The in-plane stress of NbCoCu (Imma) as a function of biaxial strain in the (001) plane

We searched for the biaxial strain in the (001) plane that brings the in-plane stress of NbCoCu (Imma) to 3.119 GPa within 0.400 GPa, calculating each setting with PET-OMat-S in UPET 0.3.1. Calculations are available only at -1.6, -0.8, +0.8 and +1.6 %, so the answer is limited to these settings.

The first run, at +1.6 %, gives 3.907 GPa.

It is known that more stretching needs more tensile stress. As the value so far is too high, the search turned to +0.8 %, where the result was 2.056 GPa. The search ends without a match. The settings +0.8 % and +1.6 % are neighbours, and the target of 3.119 GPa falls between their results, yet both miss the tolerance. The closest result, 3.907 GPa, comes from +1.6 %. Interpolating linearly between the two suggests about +1.26 %.